The aim is to find, among 12 crystals of space group Cm, a crystal whose Young's modulus is 116 GPa to within 5 GPa. Candidates were calculated one after another using PBEsol in the unnamed code. The volume per atom of each candidate is known from earlier calculations and is listed in the table below.

```json
[
  {"candidate": "Al5InSbAs4P", "volume per atom (Å³)": 24.1},
  {"candidate": "NbIn2SbO8", "volume per atom (Å³)": 14.2},
  {"candidate": "Si3SnC2", "volume per atom (Å³)": 15.0},
  {"candidate": "MgZnO2", "volume per atom (Å³)": 11.8},
  {"candidate": "Al7AsP6", "volume per atom (Å³)": 20.8},
  {"candidate": "Al2GaSb2As", "volume per atom (Å³)": 26.7},
  {"candidate": "Mg2Zr3TiO10", "volume per atom (Å³)": 12.9},
  {"candidate": "Ge2SnC3", "volume per atom (Å³)": 13.2},
  {"candidate": "Zn3HgSe4", "volume per atom (Å³)": 23.9},
  {"candidate": "Si9GeSn2", "volume per atom (Å³)": 22.4},
  {"candidate": "Al3In5As4P4", "volume per atom (Å³)": 24.6},
  {"candidate": "Cd3HgTe2SeS", "volume per atom (Å³)": 30.2}
]
```

The selection is guided by earlier results for crystals of space group Cm: in these, a larger volume per atom mostly goes with a lower Young's modulus.

The first candidate is Al5InSbAs4P, whose Young's modulus comes out as 90 GPa. The value lies below the target. Al7AsP6, whose volume per atom is smaller at 20.8 Å³, is therefore calculated next and gives 114 GPa. This crystal meets the target within the tolerance and is the one sought.